Data on crystals of space group I-4m2: selection by band gap

Sought: a crystal among 9 crystals of space group I-4m2 whose band gap is 0.350 eV, within 0.080 eV. The band gap is obtained with WC in ABINIT, for one candidate at a time. The structures used here were obtained beforehand by relaxation with r2SCAN. Known values of the mean atomic mass for the candidates are given in the following table.

\begin{tabular}{lr}
\hline
candidate & mean atomic mass (u) \\
\hline
YSc2InN4 & 44 \\
Al2GaP3 & 36 \\
ZrHfO4 & 56 \\
Al2GaSb3 & 81 \\
Pb5TeSe2S2 & 139 \\
Al2GaAs3 & 58 \\
GaSb & 96 \\
Cd5TeSe2S2 & 91 \\
HfTiO4 & 48 \\
\hline
\end{tabular}

Earlier results for crystals of space group I-4m2 show that those with a higher mean atomic mass mostly have a smaller band gap. This was used to guide the choice of candidates.

1. First, HfTiO4 is calculated, giving a band gap of 2.269 eV.
2. Since the value is too high, a candidate with a higher mean atomic mass is chosen. GaSb (96 u) gives 0.000 eV.
3. A straight line through the last two results puts the target at a mean atomic mass of about 89 u. Of the remaining candidates, Cd5TeSe2S2 comes closest (91 u), and it gives 0.333 eV.

The target 0.350 eV is thereby met, so this crystal was taken as the one looked for.